Target density of AlGa5N6 (R3): scan over biaxial strain in the (0001) plane

The task was to find the biaxial strain in the (0001) plane at which the density of AlGa5N6 (R3) reached 5.86 g/cm³, within 0.01 g/cm³. This was answered with calculations using r2SCAN in VASP 6.6.1. Only the settings -2.4, -1.6, -0.8 and 0 % were accessible to the calculations.

Starting at 0 %, the calculation returned 5.65 g/cm³.

Because stretching a crystal usually lowers its density, a value that was too low pointed towards -0.8 %. The run at -0.8 % gave 5.72 g/cm³.

A straight line through the last two runs reached the target at about -2.40 %. The nearest available setting was -2.4 %, which gave 5.86 g/cm³.

This was close enough to the target, and we stopped the search at that point.